# Finding the biaxial strain in the (001) plane that gives Si (I4_1/amd) a chosen density

We want to find the biaxial strain in the (001) plane at which Si (I4_1/amd) has a density of 3.01 g/cm³, give or take 0.01 g/cm³. The runs use PBEsol in CP2K. The choice is limited to -1, 0, +1 and +2 %. Runs at other settings are not possible.

Our starting point is −1 %, which gives 3.12 g/cm³. The result so far is too high, and stretching a crystal usually lowers its density. On that basis the search continues with +1 %, which returns 3.05 g/cm³. A linear estimate from the last two runs puts the target near +2.1 %. We run at +2 %, the closest setting available, and get 3.01 g/cm³. Since this is within the tolerance, we stop here.